# Matching a required ionisation energy among films with (11-20) faces

Which of 16 films with (11-20) faces reaches an ionisation energy of 4.944 eV, within 0.100 eV? Candidates are calculated one after another with r2SCAN in VASP.

Earlier calculations provide the following band gaps for the candidates.

```
candidate           crystal structure             film  band gap (eV)
InBSb2(11-20)                    P3m1            8.1 Å           0.38
BaCd2P2(11-20)                  P-3m1            8.9 Å           1.11
CdHgTeS(11-20)                    R3m            6.7 Å           1.53
GeSnTeSe(11-20)                   R3m            6.3 Å           0.74
Mg3HgSe2S2(11-20)                P3m1            4.1 Å           2.96
Si3Ge2Sn(11-20)                  P3m1  4.0 Å, H-capped           2.30
Al3In2P5(11-20)                   R3m            6.0 Å           0.88
Na2PtC2(11-20)                  P-3m1            9.1 Å           0.26
AlGa2In2Sb5(11-20)                R3m            4.5 Å           1.37
Al4GaAsP4(11-20)                  R3m            3.9 Å           2.50
SrZn2N2(11-20)                  P-3m1            3.6 Å           0.67
ZnHgTeSe(11-20)                   R3m            6.4 Å           1.49
MgZn2Se3(11-20)                  P3m1            4.1 Å           3.01
SiGe(11-20)                  wurtzite  7.9 Å, H-capped           1.97
MgS2(11-20)                      R-3m            9.8 Å           1.46
MgZn4Te5(11-20)                   R3m            8.7 Å           2.44
```

For films with (11-20) faces, earlier results link a larger band gap to a higher ionisation energy in most cases. This trend guides which candidate comes next. The search starts with Si3Ge2Sn(11-20): ionisation energy is 5.155 eV. The result is above target. Next is SiGe(11-20), with a smaller band gap of 1.97 eV, giving 4.904 eV. SiGe(11-20) gives 4.904 eV, which meets 4.944 eV. Total: two runs.